### Finding the biaxial strain in the (10-10) plane that gives ZnCdO2 (P3m1) a target volume per atom

At which biaxial strain in the (10-10) plane does the volume per atom of ZnCdO2 (P3m1) come to 13.855 Å³, within 0.010 Å³? Calculations with PBEsol+U in the unnamed code answer this. Results are available for -0.75, 0, +0.75 and +1.5 %, and nowhere in between.

First, at -0.75 %: 13.787 Å³. So far the result is too low, and stretching a crystal usually gives it more volume. This points to +0.75 % as the next setting. It gives 13.928 Å³. Following a straight line through the last two points, the target should be reached near -0.03 %. At 0 %, the closest available setting, the result is 13.858 Å³. That result is close enough to 13.855 Å³, and the search stops after three runs.